**Finding a wanted maximum gap near the Fermi level among point defects in crystals that contain zinc**

Calculations with HSE06 in the unnamed plane-wave code are run on 10 point defects in crystals that contain zinc, one after the other, until one has a maximum gap near the Fermi level of 1.426 eV within 0.040 eV. Earlier calculations provide the distance to the site's neighbours for all candidates. They are listed here.

```
candidate     crystal structure                      defect  mean distance to neighbours (Å)
MgZn6Te2Se5                 R3m  Fe-doped, cell of 42 atoms                             2.63
ZnAg2SiTe4                  I-4                      20% Sb                             2.86
Cu2ZnSnS4                   I-4  Si-doped, cell of 40 atoms                             2.16
ZnGa2O4                  spinel   B-doped, cell of 56 atoms                             1.57
ZnAg2SiO4                    Pc  As-doped, cell of 32 atoms                             2.35
HgZnTe2                   I-42d  Sb-doped, cell of 32 atoms                             2.69
Zn2GeSnAs4                  I-4  Pb-doped, cell of 40 atoms                             2.68
Zn2Sn2Sb3As                  C2  In-doped, cell of 32 atoms                             2.77
La2Zn2SbAsO2               P4mm  Cd-doped, cell of 32 atoms                             2.87
ZnSnP2                    I-42d                      10% In                             2.55
```

The choice is guided by earlier results for point defects in crystals that contain zinc. In these, the maximum gap near the Fermi level is mostly smaller where the distance to the site's neighbours is larger. First candidate: Pb-doped Zn2GeSnAs4. Result: 0.737 eV. This is too low. A crystal with a smaller distance to the site's neighbours is next: As-doped ZnAg2SiO4, with 2.35 Å. It gives 0.877 eV. The value is below the target, so we pick a smaller distance to the site's neighbours. Si-doped Cu2ZnSnS4 has 2.16 Å and gives 1.624 eV. The search stopped after three runs. According to the results and the search rule, the wanted distance to the site's neighbours lies between 2.16 Å and 2.35 Å. No untried candidate has a distance to the site's neighbours in this range. The closest result was 1.624 eV, for Si-doped Cu2ZnSnS4.